Among 12 crystals that contain lead, one was sought whose effective electron mass came to 0.243 mₑ, to within 0.030 mₑ. The candidates were calculated one by one with PBEsol, using GPAW 26.7.0. Earlier calculations had already given the minimum direct gap for every candidate. These values are collected below.

| candidate | structure | minimum direct gap (eV) |
|---|---|---|
| Ba3Pb3P4S16 | C2/m | 1.7 |
| LaTa3Pb3O12 | R3m | 2.9 |
| ZrSnPb2O6 | Cm | 2.5 |
| Cs2SnPbIBr5 | Pmmm | 0.6 |
| Sn5PbC6 | P3m1 | 0.4 |
| Sr3PbF8 | C2/m | 5.3 |
| TiSnPb2O6 | R3m | 2.7 |
| K2SnPbIBr5 | Pmmm | 0.5 |
| MgPb5Te3Se3 | P3m1 | 1.0 |
| BaSi2PbO6 | Amm2 | 3.3 |
| TaPbSbO6 | F-43m | 2.8 |
| PbSb2O6 | P-31m | 2.4 |

For crystals that contain lead, earlier work had found that the effective electron mass tended to be larger when the minimum direct gap was larger. This served as a guide in choosing candidates. The first candidate was LaTa3Pb3O12, whose effective electron mass came out at 0.702 mₑ. As the value was above the target, Sn5PbC6 was calculated next, having a smaller minimum direct gap, 0.4 eV. It gave 0.049 mₑ. A straight line through the last two results put the target at a minimum direct gap of about 1.1 eV. Of the candidates left, MgPb5Te3Se3 came nearest, at 1.0 eV, and it gave 0.378 mₑ. By a linear estimate through the last two results, the target lay at a minimum direct gap of about 0.8 eV. Of those not yet calculated, Cs2SnPbIBr5, at 0.6 eV, came closest. It gave 0.136 mₑ. The search concluded after four runs without identifying the crystal. The interval from 0.6 eV to 1.0 eV was where its minimum direct gap should have fallen, as judged from the results and the rule that had directed the search. None of the untried candidates had a value in that range. The closest value recorded was 0.136 mₑ, belonging to Cs2SnPbIBr5.